Calculations with PBEsol (VASP 6.6.1) were used to establish which pressure brings the band gap of AlN (wurtzite) to 4.8 eV, with a tolerance of 0.1 eV. At 0, 5, 10 and 20 GPa, and at no other setting, runs could be performed.

At 0 GPa, the initial value is 4.1 eV. Here the opening run sat at a limit of the range and came out too low. The search therefore turns to the remaining side, where 5 GPa gives 4.3 eV. Next, 20 GPa is chosen as the available setting nearest to 17.5 GPa, where a straight line through the last two results meets the target. It gives 4.8 eV. With this value inside the tolerance, the search is complete.